For BP (wurtzite), the biaxial strain in the (0001) plane is varied until the minimum direct gap equals 4.428 eV within 0.007 eV. Each run uses PBE0 in PySCF 2.15.1. The geometries had been relaxed with r2SCAN before the present calculations. The available settings are restricted to -1, -0.5, 0, +0.5 and +1 %.

Starting point: 0 %, with a result of 4.390 eV. Too low. A second run at -1 % is needed to see which way the value moves. It gives 4.462 eV. A straight line through the last two runs reaches the target at about -0.53 %. The nearest available setting is -0.5 %, which gives 4.426 eV. This meets the target of 4.428 eV within the tolerance, and the search is complete after three runs.